This study searches among 10 crystals with the antifluorite structure for one with a Young's modulus of 65 GPa, to within 5 GPa, calculating candidates one by one with LDA in CP2K 2026.2. The formation energy of each candidate is already known from earlier calculations and is listed in the table below.

```
candidate  formation energy (eV/atom)
K2Te                            −1.06
Na2Te                           −0.92
Cd2Ge                            0.14
Ca2Ge                           −0.63
Zn2Ge                            0.13
Ca2Sn                           −0.66
Cu2C                             0.94
Rb2Te                           −1.03
Al2Ni                           −0.45
Al2Co                           −0.30
```

Previous work on crystals with the antifluorite structure indicates that a higher formation energy usually accompanies a higher Young's modulus. This relation helps decide which candidate to try next.

We begin with Ca2Sn, for which the calculation gives 56 GPa.

The value is below the target. The next candidate therefore has a higher formation energy: Ca2Ge, at −0.63 eV/atom, gives 64 GPa.

This is the crystal the search was looking for, so no further candidates need to be checked.